Among 10 crystals that contain aluminium, we look for a band gap of 1.1 eV within 0.1 eV. Candidates are run one after another, with WC in SIESTA 5.4.2. All crystal structures had been relaxed with PBEsol before these calculations.

Each candidate's mean atomic mass is given here:

| candidate | structure | mean atomic mass (u) |
|---|---|---|
| Al2SbP | P3m1 | 51.67 |
| AlInS2O | C2 | 44.38 |
| SrAl2SnO6 | I-42m | 35.63 |
| Sc3AlB2N6 | Cm | 22.29 |
| Nb2AlC | P6_3/mmc | 56.20 |
| TaAl2Co3 | Cm | 68.62 |
| Al5As3P2 | I-4m2 | 42.16 |
| Al2In2S5O | C2 | 45.99 |
| AlCoCu | I4mm | 49.82 |
| TaAl10Co | R-3 | 42.48 |

We use a trend from earlier results for crystals that contain aluminium: where the mean atomic mass is higher, the band gap is mostly smaller.

We start with TaAl10Co, which gives 0.0 eV.

That falls short. A lower mean atomic mass should help, so we take Sc3AlB2N6 with 22.29 u. It yields 1.1 eV.

That is the crystal we were after. The search ends.